## Data for crystals that contain indium: locating a given band gap

Which of 13 crystals that contain indium has a band gap of 1.760 eV, within 0.100 eV? To answer this, the band gap is calculated for one candidate at a time with G0W0@PBEsol in VASP. All crystal structures were relaxed beforehand with PBEsol. The search is guided by the mean atomic mass, known for all candidates and given below.

| candidate | structure | mean atomic mass (u) |
|---|---|---|
| InBSbP | P3m1 | 70 |
| InAlN2 | R-3m | 42 |
| AlInO3 | R32 | 38 |
| NaInW2O8 | P2 | 53 |
| AlInSbP | Pmm2 | 74 |
| AlIn3P4 | P-43m | 62 |
| ScInN2 | P4/mmm | 47 |
| LiInO2 | P6_3/mmc | 38 |
| AlInP2 | P3m1 | 51 |
| Y2GaInO6 | P-6m2 | 46 |
| InTlSe2 | I4/mcm | 119 |
| Al2GaInSe6 | R3 | 71 |
| AlGa2InAs4 | Pm | 73 |

Previous work on crystals that contain indium shows that a higher mean atomic mass usually goes with a smaller band gap. Within crystals that contain indium, this serves as a guide when choosing which candidate to calculate. The first candidate is AlInSbP, with a band gap of 0.768 eV. Too low, so the search moves to a lower mean atomic mass. AlIn3P4, at 62 u, yields 1.822 eV. This crystal matches the target within the tolerance and is the one sought.